# Screening crystals that contain gallium for a chosen minimum direct gap

This section records a search among 11 crystals that contain gallium for one with a minimum direct gap of 0.756 eV, within 0.060 eV. Each candidate was calculated in turn with LDA in FLEUR. The structures used here were relaxed beforehand with PBEsol. I already had the mean atomic mass for each candidate, as given below.

| candidate | mean atomic mass (u) |
|---|---|
| YGaN2 (P-4m2) | 46.7 |
| AlGa2SbAs2 (I-4m2) | 73.0 |
| Al2GaAs3 (I-4m2) | 58.1 |
| ScGa2InO6 (P-3m1) | 39.5 |
| AlGa2As2P (I-4m2) | 57.9 |
| Al2GaSbAs2 (I-4m2) | 65.9 |
| ScGaInN3 (Cm) | 45.3 |
| AlGaBP3 (P3m1) | 33.4 |
| Al2GaP3 (I-4m2) | 36.1 |
| GaAgO2 (P6_3/mmc) | 52.4 |
| Al2GaN3 (I-4m2) | 27.6 |

I relied on a trend seen in earlier results for crystals that contain gallium: where the mean atomic mass is higher, the minimum direct gap mostly falls.

The first candidate is Al2GaP3, and its minimum direct gap comes out as 1.697 eV. The result lies above the target, so the next candidate was GaAgO2, with a higher mean atomic mass of 52.4 u. Its result is 1.844 eV. The rule of thumb failed for GaAgO2, whose result moved away from the target. The mean atomic mass is not the only factor, so I went on with the search. Since the result is too high, the next candidate has a higher mean atomic mass. I chose AlGa2SbAs2 (73.0 u), which gives 0.147 eV. A straight line through the last two results puts the target at a mean atomic mass of about 65.6 u. Of the remaining candidates, Al2GaSbAs2 comes nearest, at 65.9 u. It gives 0.766 eV. I therefore take this crystal as the answer to the search, after four runs in total.